### Searching crystals of space group P-3m1 for a chosen elastic constant C13

We look for the crystal among 15 crystals of space group P-3m1 whose elastic constant C13 is 229.27 GPa, within 8.00 GPa, and calculate the elastic constant C13 of one candidate at a time with SevenNet-0 in SevenNet. Previous calculations fix the mean nearest-neighbour distance of every candidate. The table below gathers these results.

| candidate | mean nearest-neighbour distance (Å) |
|---|---|
| Ca2NF | 2.463 |
| Ce2ZrS6 | 2.733 |
| CuAu5Sn6 | 2.817 |
| ZrMo3N4 | 2.197 |
| VWN2 | 2.118 |
| ScGaAu2Se4 | 2.495 |
| AlGaCu2Se4 | 2.371 |
| HfTaC2 | 2.293 |
| Ti2VCN2 | 2.109 |
| PdPtSe2 | 2.654 |
| SnPb2S3 | 2.968 |
| Sr3Hf2TaO9 | 2.213 |
| CrWMo2N4 | 2.145 |
| ScAlCu2O4 | 1.899 |
| Ti5NbN6 | 2.133 |

For crystals of space group P-3m1, earlier results link a larger mean nearest-neighbour distance to a lower elastic constant C13 in most cases, and the search relies on this link. The search starts with HfTaC2, whose elastic constant C13 comes out at 156.69 GPa. The result falls short of the target. We turn to a crystal with a smaller mean nearest-neighbour distance, Ti2VCN2 with 2.109 Å, and obtain 232.67 GPa. This meets the target of 229.27 GPa, so this crystal is the one sought.